This search looks for the thickness of a film with (10-10) faces that gives ZnNiSn2 (P-3m1) a mean nearest-neighbour distance of 2.5776 Å, within 0.0008 Å. All runs use PBE in VASP. Only a fixed set of settings is available for runs, namely 3.7, 7.3, 11 and 14.7 Å.

At 3.7 Å, the first calculation gives 2.5610 Å. The first run already used the setting at one end of the range, and the result came out too low. That leaves only the settings on one side, so the next run uses 7.3 Å, which gives 2.5643 Å. That moved in the right direction, just not far enough. The next run is at 11 Å, with a result of 2.5688 Å. The last step went the right way but not far enough, so we go further, to 14.7 Å. It gives 2.5771 Å. With that, the result is inside the tolerance and no further runs are needed.